For W4TeS7 (Cm), the strain along [100] under uniaxial stress that brings the transverse strain to −0.20 % within 0.04 % was sought through calculations with PET-MAD-S 1.6+D3(BJ) in UPET 0.3.1. Results can be obtained at -1.6, -0.8, +0.8 and +1.6 %, and at no other settings.

The search was begun at −1.6 %, where 0.39 % was obtained.

The result up to this point was too high. This, together with the fact that a crystal that is stretched in one direction usually shrinks across it, led to +0.8 % being calculated next, and −0.19 % was obtained.

This result is within the tolerance, so the search was concluded.